### Selecting one of the crystals that contain germanium by mean nearest-neighbour distance

Among 11 crystals that contain germanium, one is sought whose mean nearest-neighbour distance equals 2.3520 Å to within 0.0300 Å. Calculations with CHGNet 0.3.0 in the chgnet package are made for a single candidate at a time.

The search is guided by the mean atomic mass, which is already known for all candidates:

```json
[
  {"candidate": "GeO2", "structure": "C2", "mean atomic mass (u)": 34.9},
  {"candidate": "NiPdGe2", "structure": "P2_1/m", "mean atomic mass (u)": 77.6},
  {"candidate": "Si3Ge5", "structure": "Amm2", "mean atomic mass (u)": 55.9},
  {"candidate": "Zr2SiGeO8", "structure": "P2/m", "mean atomic mass (u)": 34.3},
  {"candidate": "SiGeO4", "structure": "Cmmm", "mean atomic mass (u)": 27.5},
  {"candidate": "NiPdSiGe", "structure": "Pmn2_1", "mean atomic mass (u)": 66.5},
  {"candidate": "Si3GeO8", "structure": "C2/m", "mean atomic mass (u)": 23.7},
  {"candidate": "Ge3N4", "structure": "Fd-3m", "mean atomic mass (u)": 39.1},
  {"candidate": "CoNiGe2", "structure": "Pmc2_1", "mean atomic mass (u)": 65.7},
  {"candidate": "Si2Ge9Sn", "structure": "P3m1", "mean atomic mass (u)": 69.0},
  {"candidate": "PtGe", "structure": "zinc blende", "mean atomic mass (u)": 133.9}
]
```

Earlier results for crystals that contain germanium show that those with a higher mean atomic mass mostly have a larger mean nearest-neighbour distance, and this guides the choice of candidates. Starting with Zr2SiGeO8 gives a mean nearest-neighbour distance of 1.9068 Å. This is too low, so a crystal with a higher mean atomic mass comes next: NiPdGe2, whose mean atomic mass is 77.6 u. It gives 2.4221 Å. Drawing a straight line through the two latest results gives a mean atomic mass of about 71.7 u. Si2Ge9Sn, with 69.0 u, is the nearest of those remaining and gives 2.4802 Å. Contrary to expectation, Si2Ge9Sn takes the value further from the target, which shows that the mean atomic mass does not determine everything. The search goes on. With the value above the target, a candidate with a lower mean atomic mass is needed, and CoNiGe2 (65.7 u) gives 2.3420 Å. This is the crystal that was sought, and the search ends here.